### Finding the pressure that gives In2Cu (Amm2) the wanted change in volume per atom

We're searching for the pressure that gives In2Cu (Amm2) a change in volume per atom of −0.9 %, plus or minus 0.1 %, by running PET-OMAD-S in UPET at several settings. Runs exist for 0.5, 1, 1.5 and 2 GPa. Those are the only settings we can pick from.

So first we try 1.5 GPa. That gives −2.6 %.

That's under the target, and a single run doesn't show the direction. So we try 2 GPa, and that gives −3.4 %.

If we draw a straight line through the last two runs, it reaches the target at about 0.44 GPa. The nearest setting we can use is 0.5 GPa, and that gives −0.9 %.

With −0.9 % at 0.5 GPa, the target is met, after three runs altogether.